Goal: find which of 15 crystals of two elements has a density of 6.967 g/cm³, within 0.500 g/cm³. The density is calculated for one candidate at a time with PBEsol in VASP. The mean atomic mass is already known for every candidate and is listed below.

```
candidate           mean atomic mass (u)
Ir5Re3 (Pmm2)                      190.0
AlAg5 (P-62m)                       94.4
Mo3C (Pnma)                         75.0
Si6Sn5 (C2/c)                       69.3
ZrHg3 (Cu3Au type)                 173.2
RuSe2 (rutile)                      86.3
Cu5Ge2 (R-3m)                       66.1
MgF2 (P3_121)                       20.8
AgSb2 (P2_1/c)                     117.1
AgC6 (P6/mmm)                       25.7
ZrPb (CsCl type)                   149.2
NaP3 (R-3m)                         29.0
BaSi2 (P6/mmm)                      64.5
CuBr (Pa-3)                         71.7
HfBe (CsCl type)                    93.8
```

In crystals of two elements, mean atomic mass is a useful guide, since earlier results mostly pair a higher mean atomic mass with a higher density.

First candidate: ZrHg3, with a density of 13.785 g/cm³. The value lies above the target. A lower mean atomic mass is called for, and AgSb2, at 117.1 u, gives 6.770 g/cm³. This is the crystal sought, and the search ends.